For BP (zinc blende), I'm looking for the strain along [110] under uniaxial stress that gives a volume per atom of 11.42 Å³ ± 0.02 Å³, using PBE0 in VASP. The settings we could run are -2, -1, 0, +1 and +2 %. Nothing in between was computed.

Starting at 0 % gives 11.52 Å³. Stretching a crystal usually gives it more volume. Given that the value is too high, -1 % is the sensible next setting, and it gives 11.43 Å³. Close enough to the target of 11.42 Å³. Done after two runs.